A search for a given minimum direct gap among crystals that contain carbon

In this exercise, the minimum direct gap of 13 crystals that contain carbon is calculated one at a time with HSE06 in VASP 6.6.1 until one comes within 0.20 eV of 2.21 eV. Structures were not relaxed with the method used here but earlier, with PBEsol. Known in advance is the mean atomic mass of each candidate, as listed here:

| candidate | mean atomic mass (u) |
|---|---|
| CO2 (P6_322) | 15 |
| TiSi3C4 (P-4m2) | 23 |
| LiC (Immm) | 9 |
| Ge3C5 (P-43m) | 35 |
| Be2C (antifluorite) | 10 |
| HfSiC2 (Cm) | 58 |
| VGaC2 (P6_3mc) | 36 |
| ZrGeC2 (P3m1) | 47 |
| MgCdC2O6 (R-3) | 26 |
| K2PtC2 (P-3m1) | 59 |
| MgB2C2 (P-3m1) | 14 |
| Sc2CS (P3m1) | 33 |
| TiC2O6 (C2) | 19 |

Among crystals that contain carbon, earlier results show that a higher mean atomic mass mostly goes with a smaller minimum direct gap. We use this to choose the next candidate. Starting with CO2, the result is 8.01 eV. Too high. A higher mean atomic mass is needed, so K2PtC2 (59 u) is next, giving 1.58 eV. From a linear estimate based on the last two results, the target lies near a mean atomic mass of 55 u. We take HfSiC2 (58 u) and get 1.52 eV. Against the rule of thumb, HfSiC2 takes the result further from the target. Clearly mean atomic mass is not the only factor, and the search continues. With the value below the target, ZrGeC2 is chosen for its lower mean atomic mass of 47 u. It yields 2.00 eV. Taking a straight line through the last two points, the target falls at a mean atomic mass of about 42 u. Nearest among the rest is VGaC2 at 36 u, giving 1.67 eV. Moving to VGaC2 took the value away from the target. Since mean atomic mass does not tell the whole story, the search continues. With the value below the target, Sc2CS is chosen for its lower mean atomic mass of 33 u. It yields 2.14 eV. This crystal matches the target of 2.21 eV within the tolerance, so it is the one we were looking for.